Calculations with r2SCAN in VASP determine which biaxial strain in the (110) plane brings the band gap of Li2O (antifluorite) to 5.552 eV, within 0.010 eV. The available settings are restricted to 0, +1.2, +2.4 and +3.6 %.

A first calculation at 0 % gives 5.730 eV. Because the starting setting lies at the edge of the range and its result is too high, the remaining settings all lie on one side. Of these, +2.4 % is run next and yields 5.554 eV. This is within the tolerance of the target, and the search stops after two runs.